Here is our question. At which strain along [001] under uniaxial stress does the Fermi velocity of AlRu (CsCl type) reach 5.425 ×10⁵ m/s, within 0.007 ×10⁵ m/s? We answer it with PBE calculations in Quantum ESPRESSO. Only the following settings can be chosen for a run: -2.4, -1.2, 0, +1.2 and +2.4 %.

Our starting point is 0 %. There the calculation gives 5.495 ×10⁵ m/s.

This value is too high. One run does not tell us which way to go. So we make a second run at -2.4 %, which gives 5.564 ×10⁵ m/s.

Draw a straight line through the last two runs. It reaches the target at about +2.4 %. The nearest available setting is +2.4 %, which gives 5.427 ×10⁵ m/s.

The result is close enough to the target of 5.425 ×10⁵ m/s. We can stop the search now.